Using CP2K 2026.2 with rev-vdW-DF2, the band gap is calculated for one candidate at a time, to find which of 16 crystals that contain oxygen has a value of 2.66 eV, within 0.20 eV. For every candidate, the mean atomic mass is already available, as shown below.

| candidate | structure | mean atomic mass (u) |
|---|---|---|
| Na2O | antifluorite | 20.66 |
| MgCO3 | R-3c | 16.86 |
| CuScO2 | P6_3/mmc | 35.12 |
| NbO | Pm-3m | 54.45 |
| SiO2 | P3_121 | 20.03 |
| ZrO2 | I4_1/amd | 41.07 |
| BaTaO3 | cubic perovskite | 73.26 |
| Sr2TiNbO6 | P4/mmm | 41.20 |
| Ba2IrO4 | I4/mmm | 75.84 |
| Nb2O5 | Cmcm | 37.97 |
| W3MoO8 | P-6m2 | 64.62 |
| ZrHfO4 | Pmmn | 55.62 |
| LiGaO2 | R-3m | 27.17 |
| TiSi2O6 | C2 | 22.23 |
| CdSnO2 | Cm | 65.78 |
| WO2 | rutile | 71.95 |

Earlier results for crystals that contain oxygen show that those with a higher mean atomic mass mostly have a lower value of the band gap. This was used to guide the choice of candidates.

The search starts with MgCO3, which gives 4.96 eV.

Since the result is above the target, a crystal with a higher mean atomic mass is chosen next. This is Nb2O5, whose mean atomic mass is 37.97 u, and it gives 2.63 eV.

Since this lies within the tolerance, this crystal is the one being searched for.